# Finding a crystal with the wanted band gap among crystals of space group Immm

I looked for a crystal among 11 crystals of space group Immm with a band gap of 5.25 eV, give or take 0.20 eV. Each candidate was calculated in turn with HSE06@PBE in GPAW 26.7.0. Before these calculations, the structures had been relaxed with PBEsol.

This table gives the mean atomic mass of each candidate, known before the search.

| candidate | mean atomic mass (u) |
|---|---|
| Y2InN3 | 55.78 |
| Mg4CdO5 | 28.96 |
| Li5BrCl4 | 25.64 |
| Hf3GeO8 | 61.34 |
| Li9BiSb2 | 42.91 |
| Zr2HfO6 | 50.77 |
| Ge3SnO8 | 38.72 |
| GeSn3O8 | 46.40 |
| NaLi2F3 | 15.64 |
| Mg3ZnF8 | 24.19 |
| Na3BrCl2 | 36.63 |

For crystals of space group Immm, earlier results point to a pattern: a higher mean atomic mass usually comes with a smaller band gap. That is what I went by here.

First candidate: Mg4CdO5, with 3.85 eV. That is too low, so next is a crystal with a lower mean atomic mass: Mg3ZnF8, with 24.19 u. It gives 8.12 eV. The linear estimate from the last two points gives a mean atomic mass of about 27.40 u. Of the remaining crystals, Li5BrCl4 comes closest at 25.64 u, with 6.86 eV. After three runs, the search ends without a match. Going by the results so far and the rule I used to pick candidates, the crystal I am after should have a mean atomic mass between 25.64 u and 28.96 u, but none of the untried candidates falls in that range. The closest I got was Mg4CdO5, at 3.85 eV.